# Selection of crystals that contain platinum by minimum direct gap

Question: which of 16 crystals that contain platinum has a minimum direct gap of 1.168 eV, within 0.060 eV? Method: HSE06 in VASP 6.6.1, one candidate per run. Structures were relaxed beforehand with r2SCAN+D3(BJ).

The mean atomic mass is available for all candidates before the search. The list follows.

| candidate | structure | mean atomic mass (u) |
|---|---|---|
| Tl2Pt4Bi3I3 | Cm | 183.1 |
| HfPt3Se5S3 | Pm | 104.6 |
| Pt3SnSe8 | C2/m | 111.3 |
| TiPtS4 | P2/m | 61.9 |
| Pt3SnS8 | C2/m | 80.0 |
| PtSnS4 | P2/m | 73.7 |
| Pt4SeS7 | P3m1 | 90.3 |
| PtS2 | CdI2 type | 86.4 |
| HfPtS4 | P3m1 | 83.6 |
| PtSnTe2S2 | P2/m | 105.5 |
| HfPt3Te4Se4 | P3m1 | 132.5 |
| HfPtSe2S2 | P3m1 | 99.3 |
| PtSn2Se5S | Cm | 95.5 |
| ZrPtSe4 | P2/m | 100.4 |
| ZrPtSe2S2 | P3m1 | 84.7 |
| PtSnS4 | P3m1 | 73.7 |

Earlier data on crystals that contain platinum link the mean atomic mass to the minimum direct gap. A higher mean atomic mass there mostly means a smaller minimum direct gap. This directs the search. First candidate: Pt4SeS7, with a minimum direct gap of 1.495 eV. Above the target. The search turns to PtSnTe2S2, whose mean atomic mass is 105.5 u, a higher value. Its result is 0.704 eV. By a straight line through the last two results, the target lies at a mean atomic mass of about 96.6 u. Among those not yet calculated, PtSn2Se5S is closest, with 95.5 u. Its result is 1.789 eV. The last two points, joined by a straight line, reach the target near a mean atomic mass of 101.2 u. ZrPtSe4 is the nearest candidate left (100.4 u). It gives 1.132 eV. The search ends with this crystal, after four runs. Its result is within the tolerance.